We have 11 crystals of space group Pmmm that contain platinum and want the one whose mean nearest-neighbour distance is 2.6185 Å, give or take 0.0030 Å. Using MACE-MPA-0 in MACE, we compute the mean nearest-neighbour distance candidate by candidate.

The table below gives the mean atomic mass of each candidate, which is known beforehand.

```
candidate,mean atomic mass (u)
Fe2CoNi2Pd2Pt,87
NbAlCoPt,93
NiPdPt2,139
Fe2CoNi2Pt3,109
MnFePdPt,103
CoNiPdPt,105
Ag3Pt3Si2,121
Fe2Ni3Pt3,109
TiAlCoPt,82
Mn2Ni4PdPt,81
MnFeNiPt,91
```

We can use a trend from earlier results. For crystals of space group Pmmm that contain platinum, the mean nearest-neighbour distance is mostly larger where the mean atomic mass is higher.

First up is Ag3Pt3Si2, with a mean nearest-neighbour distance of 2.6980 Å. Since the result is above the target, we pick Mn2Ni4PdPt, with a lower mean atomic mass of 81 u. Result: 2.6206 Å. That is within the tolerance, so the search is over.